This section finds, by PBE calculations in GPAW 26.7.0, the biaxial strain in its plane at which the mean nearest-neighbour distance of Bi2Sb4Te6Se3 (single layer) comes within 0.0010 Å of 3.0206 Å. Calculations are available only at 0, +1, +2 and +4 %.

The first run, at 0 %, gives 3.0052 Å. The result is too low. The next setting, +2 %, was taken on the side indicated by the fact that stretching a crystal usually moves its atoms apart. It gave 3.0210 Å. The deviation from the target 3.0206 Å is within the tolerance, so the search stops here.